Screening crystals that contain oxygen for a chosen band gap

Among 12 crystals that contain oxygen, we are looking for one with a band gap of 4.4 eV, within 0.1 eV. We compute the band gap for one crystal after another, using r2SCAN0 in the unnamed code. Before any of this, the structures had already been relaxed with PBEsol.

The table below gives the mean atomic mass of each candidate, which we know in advance.

| candidate | structure | mean atomic mass (u) |
|---|---|---|
| TiO2 | P4_2/nmc | 26.62 |
| ZrTiO4 | Pmma | 33.85 |
| Sr2ZrTiO6 | P4/mmm | 41.03 |
| La2ZrPbO6 | R-3 | 67.22 |
| SnSiO4 | P2_1 | 35.13 |
| HfSiO4 | Cmc2_1 | 45.10 |
| Ba2TiSnO6 | Amm2 | 53.72 |
| La2TiPbO6 | R-3 | 62.89 |
| Ga2O3 | R-3c | 37.49 |
| Na2TiO3 | C2/c | 23.64 |
| La2HfPbO6 | R-3 | 75.95 |
| LaAl2BiO6 | P4_2/mcm | 49.78 |

For crystals that contain oxygen, earlier results suggest that a higher mean atomic mass mostly goes with a smaller band gap. That tells us which candidate to try.

1. Our first choice is LaAl2BiO6, and we get 5.3 eV.
2. The result exceeds the target. The next choice, La2ZrPbO6, has a higher mean atomic mass of 67.22 u and gives 4.4 eV.

This result is close enough to 4.4 eV, which makes it the crystal we were after.